This section seeks, among 11 films with (110) faces, one whose electron affinity is 4.266 eV within 0.100 eV. Each candidate is calculated in turn with PBE+D3 in CP2K. All calculations start from structures relaxed earlier with PBE. Values of the band gap, known from earlier calculations, are collected below for all candidates.

| candidate | crystal structure | film | band gap (eV) |
|---|---|---|---|
| NaLaO2(110) | I4_1/amd | 5.1 Å | 1.0 |
| Si2GeC(110) | Pmc2_1 | 9.0 Å | 0.7 |
| LiCuO(110) | I4/mmm | 12.0 Å | 1.5 |
| AlAs(110) | zinc blende | 10.1 Å | 0.8 |
| AlN(110) | zinc blende | 6.2 Å | 2.6 |
| Cs2LiCl3(110) | Cmcm | 4.2 Å | 4.5 |
| InCuSe2(110) | I-42d | 4.2 Å | 1.2 |
| AgPS3(110) | C2/m | 22.6 Å | 1.4 |
| MgTe(110) | zinc blende | 20.7 Å | 2.1 |
| BaSe(110) | rock salt | 14.1 Å | 1.7 |
| Cs2GaAgF6(110) | Fm-3m | 9.5 Å | 2.7 |

For films with (110) faces, earlier results indicate that a larger band gap usually comes with a smaller electron affinity. The search uses this as a guide.

With Cs2GaAgF6(110) as the first candidate, the result is 3.724 eV.

Since the value is too low, a crystal with a smaller band gap is chosen next. This is BaSe(110), with 1.7 eV, and it gives 2.213 eV.

With BaSe(110), the result departs from the target rather than approaching it, so band gap does not account for everything. The search proceeds. Next comes Si2GeC(110), chosen for its smaller band gap of 0.7 eV because the last result was too low, and it yields 4.213 eV.

Here the tolerance is met, and this crystal is the one that was looked for.